**Selection among crystals that contain scandium by longitudinal speed of sound**

Among 12 crystals that contain scandium, one with a longitudinal speed of sound of 6.396 km/s to within 0.200 km/s is sought. Candidates are calculated one after another, using MACE-MPA-0 in MACE. The candidates and their mean nearest-neighbour distance, known from earlier calculations, are as follows.

```
candidate            mean nearest-neighbour distance (Å)
ScNiPt4 (Cmmm)                                     2.615
Sc2AlN3 (P-3m1)                                    2.173
LuScAl2O6 (P-3m1)                                  1.933
ScTaGa2Pt2 (Pmc2_1)                                2.603
Sc2ZrRu3P3 (Amm2)                                  2.540
Sc6Ga2O (Fm-3m)                                    2.389
Sc2TaNbO8 (Immm)                                   2.016
La2ScTiO6 (Fm-3m)                                  2.143
ScAlSi2O7 (C2)                                     1.705
Y2ScAlO6 (Cm)                                      1.985
ScAlBi2O6 (C2/m)                                   2.007
Sc3InC (Pm-3m)                                     2.458
```

For crystals that contain scandium, earlier results indicate that the longitudinal speed of sound is mostly lower where the mean nearest-neighbour distance is larger. This trend is used to select the next candidate.

1. The search begins with Sc6Ga2O, which gives 5.803 km/s.
2. The result is too low. The next candidate therefore has a smaller mean nearest-neighbour distance: La2ScTiO6, at 2.143 Å, which gives 6.399 km/s.

With this result the target of 6.396 km/s is met within the tolerance, and the search among the crystals ends here.